We search 13 crystals of space group P4/nmm for one with a Debye temperature of 651 K to within 10 K, computing each candidate in turn with PBEsol in GPAW.

The candidates and their mean nearest-neighbour distance, as obtained in earlier calculations, are:

```
candidate  mean nearest-neighbour distance (Å)
RbMgSb                                   3.171
PbClF                                    2.698
WSiAs                                    2.558
HfNbC2                                   2.229
CsLiSe                                   2.962
KNaSe                                    3.074
CsLiTe                                   3.165
CsCdSb                                   3.207
ZrAg                                     2.875
CoAg                                     2.531
HfSiSe                                   2.667
KZnBi                                    3.065
HfSiTe                                   2.747
```

Guided by earlier results for crystals of space group P4/nmm, in which the Debye temperature is mostly lower where the mean nearest-neighbour distance is larger, the search proceeds accordingly.

The search begins with CsLiTe. Its calculated Debye temperature is 153 K.

To raise the result, the search moves to a smaller mean nearest-neighbour distance with HfNbC2 (2.229 Å), which gives 648 K.

After two runs, this crystal is identified as the one sought.